## Controlling the strain normal to the plane of ZrTi2N3 (I4/mmm) through the biaxial strain in the (001) plane

Which biaxial strain in the (001) plane brings the strain normal to the plane of ZrTi2N3 (I4/mmm) to 0.6 %, within 0.1 %, was established by successive PBEsol calculations with the unnamed plane-wave code. Calculations are available only at -2, -1, +1 and +2 %, so the search is confined to these settings.

The search begins at +1 %, where the value is -0.4 %. Because a crystal that is stretched in a plane usually gets thinner across it, a result that is too low points to the side of the range where -2 % lies, and the run at that setting gave 0.9 %.

The straight line connecting the two latest results crosses the target at about -1.3 %, and the nearest available choice, -1 %, gives 0.4 %. The neighbouring settings -2 % and -1 % enclose the target of 0.6 %, yet both results miss it by more than the tolerance. The best available choice is therefore -1 %, which gives 0.4 %. A straight line between the two results meets the target near -1.4 %.